Finding the biaxial strain in the (11-20) plane that gives Se (P3_221) the wanted density

This entry searches for the biaxial strain in the (11-20) plane at which the density of Se (P3_221) is 5.475 g/cm³, allowing 0.010 g/cm³. PBE+D3(BJ) calculations in GPAW 26.7.0 supply the values. The setup allows runs at -2, -1, 0, +1 and +2 %, with no settings in between or beyond these.

The first run, at 0 %, gives 5.420 g/cm³. So far the result is too low. It is known that stretching a crystal usually lowers its density. That points to -2 % as the next setting, and it gives 5.523 g/cm³. The straight line through the two latest points crosses the target at roughly -1.1 %. At -1 %, the nearest setting, the value is 5.473 g/cm³. This lies within the tolerance of the target, so the search ends here.

The runs described so far are listed below in the order in which they were done.

| strain (%) | density (g/cm³) |
|---|---|
| 0 | 5.420 |
| -2 | 5.523 |
| -1 | 5.473 |